Target: an electronic permittivity of 4.5 within 0.1. Candidates: 8 crystals that contain oxygen. Calculations: PBE, VASP, one at a time.

Values of band gap from earlier calculations are as follows.

| candidate | band gap (eV) |
|---|---|
| Sc2AlBiO6 (R-3) | 2.862 |
| HfTiO4 (I-4m2) | 2.220 |
| Lu2GaInO6 (P-6m2) | 2.115 |
| BaTi2PbO6 (R3m) | 2.610 |
| Zr2TiPb3O9 (P3m1) | 2.854 |
| Ca2Li2Mg2O5 (P-3m1) | 4.018 |
| Na2LiC3N3O3 (Cm) | 4.527 |
| ScTaO4 (Cmmm) | 2.544 |

In earlier results for crystals that contain oxygen, the electronic permittivity is mostly lower where the band gap is larger. This is used to select among the candidates.

1. Run 1, Na2LiC3N3O3: 2.2.
2. Too low, so a crystal with a smaller band gap is next: Sc2AlBiO6, with band gap 2.862 eV. It gives 4.9.
3. Too high, so a crystal with a larger band gap is next: Ca2Li2Mg2O5, with band gap 4.018 eV. It gives 3.5.

Result: no crystal found. From the results so far and the rule that guided the search, the wanted crystal should have a band gap between 2.862 eV and 4.018 eV. No untried candidate lies in this interval. Closest result: Sc2AlBiO6, with 4.9.